We look for the biaxial strain in the (0001) plane at which SiGe3O8 (R-3) has a minimum direct gap of 2.42 eV. A result within 0.03 eV of this counts as a match. All runs use r2SCAN+D3(BJ) in VASP. The atomic positions and cell shapes come from an earlier relaxation with PBEsol. Before we look for an answer, keep in mind that calculations can only be run at a fixed set of settings, namely -1.2, 0, +1.2 and +2.4 %.

As a starting point we choose 0 %, and the calculation gives 2.27 eV. This is too low. From one run alone we cannot tell which way to move, so a second run is made at -1.2 %. It gives 2.43 eV. Because this is within the tolerance, the search is finished after two runs.